Which biaxial strain in the (001) plane brings KLaZr2O6 (I-42m) to the set minimum direct gap

Goal: find the biaxial strain in the (001) plane at which the minimum direct gap of KLaZr2O6 (I-42m) reaches 3.81 eV, within 0.02 eV. Calculations with PBEsol in SIESTA answer this. Before these runs, all structures were relaxed using r2SCAN. Runs are possible only at -3.6, -2.4, -1.2 and 0 %.

Run one is at 0 % and gives 3.55 eV. The first run used an extreme setting and gave a value that is too low, so only settings on one side remain. Next is −1.2 %, which gives 3.69 eV. Following a straight line through the last two runs, about −2.2 % should hit the target. At −2.4 %, the nearest setting available, the result is 3.80 eV. The search ends with this run, as the result lies within the tolerance.